### Selecting from crystals of space group Cm that contain carbon a crystal of given mean nearest-neighbour distance

To identify, among 14 crystals of space group Cm that contain carbon, a crystal with a mean nearest-neighbour distance of 2.2494 Å to within 0.0200 Å, MACE-MPA-0 calculations in MACE are carried out for one candidate after another. The mean atomic mass is already known for every candidate and is listed in the following table.

| candidate | mean atomic mass (u) |
|---|---|
| Si3C2 | 22 |
| Hf3W3C5 | 104 |
| TaSi5SnC5 | 42 |
| SiPb2C | 114 |
| Ta3Nb3CN5 | 75 |
| Si7C | 26 |
| Si11Sn3C2 | 43 |
| TaWCN | 98 |
| Hf3Ta5C5 | 115 |
| SnC7 | 25 |
| Si6GeSn2C3 | 43 |
| Hf2Ti4C3N3 | 52 |
| GePb3C2 | 120 |
| Si4SnC | 41 |

Which candidate to try is decided with reference to crystals of space group Cm that contain carbon, for which earlier work shows that a higher mean atomic mass is mostly accompanied by a larger mean nearest-neighbour distance.

We begin with Si4SnC, which gives 2.1315 Å.

To raise the result, a candidate with a higher mean atomic mass is needed, and Ta3Nb3CN5 (75 u) is calculated next, giving 2.1975 Å.

A straight line through the last two results puts the target at a mean atomic mass of about 102 u. Of the remaining candidates, Hf3W3C5 comes nearest (104 u), and it gives 2.1278 Å.

With Hf3W3C5, the value has moved in the wrong direction, so factors other than the mean atomic mass must play a part. The search goes on. Being too low, the result points towards a higher mean atomic mass. The choice falls on GePb3C2 (120 u), which gives 2.3820 Å.

On a linear estimate from the last two results, the target corresponds to a mean atomic mass of roughly 112 u. The closest remaining candidate is SiPb2C, at 114 u, which yields 2.2366 Å.

The result agrees with the target of 2.2494 Å to within the tolerance, so this crystal is the one required.